**Selecting one of the films that contain phosphorus by its ionisation energy**

Among 13 films that contain phosphorus, I searched for one whose ionisation energy equals 5.617 eV to within 0.050 eV, using r2SCAN+rVV10 calculations in VASP 6.6.1, one candidate at a time. Prior to these calculations, the crystal structures were relaxed with PBE. Each candidate's band gap was already available from earlier calculations. I list them here.

| candidate | crystal structure | film | band gap (eV) |
|---|---|---|---|
| In3SbP2(010) | Imm2 | 13.1 Å | 0.6 |
| B7As2P5(110) | – | 11 Å, As at the surface | 0.6 |
| AlIn3P4(010) | Cm | 6.2 Å | 0.9 |
| GaP(11-20) | – | 8 Å, P at the surface | 2.0 |
| Ga3SbP2(010) | Imm2 | 18.2 Å | 0.7 |
| BP(110) | – | 11 Å, P at the surface | 0.5 |
| Ga2SbP(11-20) | – | 8 Å, Sb at the surface | 1.5 |
| Al4InAs2P3(11-20) | R3m | 4.0 Å | 2.4 |
| GaBP2(100) | P-4m2 | 15.8 Å | 0.3 |
| AlP(110) | zinc blende | 15.6 Å | 1.6 |
| Al4SbAsP2(010) | Cm | 8.1 Å | 1.4 |
| MgSiP2(010) | Pna2_1 | 4.0 Å | 1.9 |
| InP(10-10) | wurtzite | 14.6 Å | 1.2 |

In earlier results for films that contain phosphorus, the ones whose band gap is larger mostly have an ionisation energy that is higher. This trend, which I apply only within films that contain phosphorus, guided the choice. The first candidate is GaBP2(100), whose ionisation energy comes out as 4.947 eV. The value is below the target. Moving to a larger band gap, I calculated InP(10-10), whose band gap is 1.2 eV, and found 5.399 eV. Linearly, the last two results suggest a band gap of roughly 1.6 eV. The nearest remaining candidate, AlP(110) (1.6 eV), gives 6.008 eV. Drawing a straight line through the two most recent results gives a band gap of roughly 1.3 eV. I therefore calculated Al4SbAsP2(010) (1.4 eV), the nearest candidate left, and obtained 5.622 eV. For Al4SbAsP2(010), I obtain 5.622 eV, which satisfies the target after four runs.